This section identifies which of 8 films with (110) faces reaches an electron affinity of 5.0 eV to within 0.1 eV. Each candidate is calculated in turn with PBEsol+D3(BJ) in GPAW. Structural relaxation had been carried out with PBE before the present calculations.

Earlier calculations give the band gap for every candidate, as listed in the following table.

| candidate | crystal structure | film | band gap (eV) |
|---|---|---|---|
| Sn(110) | diamond | 4.7 Å, H-capped | 1.30 |
| CdTe(110) | – | 12 Å, Te at the surface | 1.23 |
| LiCdAs(110) | half-Heusler | 4.5 Å | 0.98 |
| BaCl2(110) | – | 10 Å, Ba at the surface | 4.78 |
| GaP(110) | zinc blende | 5.8 Å | 0.48 |
| BAs(110) | zinc blende | 20.4 Å | 0.25 |
| Cd5Te3S2(110) | – | 12 Å, S at the surface | 0.81 |
| Cd5Te3Se2(110) | – | 12 Å, Se at the surface | 0.99 |

Earlier results for films with (110) faces show that those with a larger band gap mostly have a smaller electron affinity. This guides the choice of candidates.

For BaCl2(110), the first candidate, the electron affinity comes out as 1.5 eV.

To raise the result, we select GaP(110), with a smaller band gap of 0.48 eV. Its value is 5.0 eV.

With a result matching 5.0 eV, this crystal is the one sought, identified after two runs.